## A computational search of crystals that contain antimony for a specified Debye temperature

Among 12 crystals that contain antimony, the aim is a Debye temperature of 655 K (tolerance 20 K). Candidates are calculated one by one using PBEsol in VASP. Previous calculations provide the following values of mean nearest-neighbour distance for the candidates:

| candidate | structure | mean nearest-neighbour distance (Å) |
|---|---|---|
| In2BSb2As | I-4m2 | 2.50 |
| B3SbAsP | Imm2 | 2.06 |
| KBeSb | P6_3/mmc | 2.82 |
| Al4Bi2SbAs | P-4m2 | 2.63 |
| Cs2Mg2SbP | P4mm | 3.05 |
| AlB2SbP2 | P3m1 | 2.12 |
| Ga4InSb5 | I-4 | 2.67 |
| B6Sb5P | P31m | 2.13 |
| In4Sb3N | P-43m | 2.46 |
| Cu2Sb | P4/nmm | 2.57 |
| Cs5Sr2Sb3 | I4/mmm | 3.68 |
| Al3InSbAs3 | Cm | 2.50 |

Earlier results for crystals that contain antimony show that a larger mean nearest-neighbour distance mostly goes with a lower Debye temperature, which guides the choice of candidates.

1. The first candidate is Al3InSbAs3, with a Debye temperature of 308 K.
2. The value is too low. Next comes B3SbAsP, with a smaller mean nearest-neighbour distance of 2.06 Å, giving 647 K.

With the target of 655 K met, this crystal is the one sought, found after two runs.